# Looking through crystals that contain indium for a given Young's modulus

Here we search among 13 crystals that contain indium for one with a Young's modulus of 188 GPa, within 8 GPa. Each candidate is calculated in turn with SevenNet-0+D3(BJ) in SevenNet 0.13.0. From earlier calculations, the mean nearest-neighbour distance of each candidate is already known, and the table below lists these values.

| candidate | mean nearest-neighbour distance (Å) |
|---|---|
| In4Se3S3 (P2/m) | 2.6139 |
| In5As4P (R3m) | 2.6082 |
| AlGaIn2Sb4 (R3m) | 2.7212 |
| In4Cu3AgS8 (C2) | 2.3318 |
| Ga5In2N7 (I-4m2) | 1.9931 |
| In3As2P (I-4m2) | 2.5960 |
| MgAlInO4 (Imma) | 1.9880 |
| Y2ScInN4 (R3m) | 2.3420 |
| In4Si3GeO14 (R-3m) | 1.8887 |
| AlInCu2O4 (Imm2) | 1.8980 |
| AlInSi2O7 (C2/m) | 1.7009 |
| Sc2InN3 (Immm) | 2.2443 |
| AlInCu2O4 (P2/m) | 1.8984 |

To choose the next candidate, we rely on a trend seen in earlier results for crystals that contain indium: a larger mean nearest-neighbour distance mostly comes with a lower Young's modulus. In4Si3GeO14 goes first, with a Young's modulus of 226 GPa. That is too high, so next comes a crystal with a larger mean nearest-neighbour distance: Ga5In2N7, whose mean nearest-neighbour distance is 1.9931 Å. It gives 188 GPa. This crystal meets the target of 188 GPa within the tolerance, which ends the search after two runs.